Worked exercise: using PBEsol in VASP, determine the pressure for which the band gap of KBr (CsCl type) equals 4.5 eV to within 0.1 eV. The settings at which a run can be made are 0, 2, 4 and 8 GPa, and none besides.

We begin at 0 GPa and obtain 3.9 eV. With the first run made at a limit of the range and its value too low, settings on only one side are left for consideration. 2 GPa is selected next. The result is 4.3 eV. Since the last step helped without reaching the target, we carry on to 8 GPa and find 4.9 eV. The straight line through the last pair of points crosses the target at about 4.0 GPa, so the next run is at 4 GPa, the nearest setting. It yields 4.5 eV. That result is close enough to the target of 4.5 eV, and the search ends after four runs.